Among 10 crystals that contain sulfur, one with a volume per atom of 26.16 Å³, within 0.20 Å³, is sought. Calculations use HSE06 in the unnamed plane-wave code, one candidate per run. The candidates and their known mean atomic mass values are as follows.

```
candidate,structure,mean atomic mass (u)
AgSbS,Pnma,87.2
CdPb5S6,C2/m,111.7
GaCdAsS,R3m,72.3
Al2Cu2Te3S,C2,74.5
Ga4SiGeS2,I-4,55.5
Sn2TeS3,R-3m,76.9
CuGePS,R3m,49.8
Mg2ZnCd2S5,Imm2,49.9
Mg2Zn3SeS4,I-4m2,45.2
InCuSeS,Pm,72.3
```

Earlier results for crystals that contain sulfur show that a higher mean atomic mass mostly goes with a larger volume per atom. This guides the choice among crystals that contain sulfur.

First run: Ga4SiGeS2, giving 22.00 Å³. Since the value falls short of the target, AgSbS is chosen next for its higher mean atomic mass of 87.2 u. Result: 27.47 Å³. A straight line through the last two results places the target at a mean atomic mass of about 79.6 u. Of the remaining candidates, Sn2TeS3 is nearest, at 76.9 u, and gives 26.16 Å³. The target of 26.16 Å³ is met by this crystal, and the search stops here.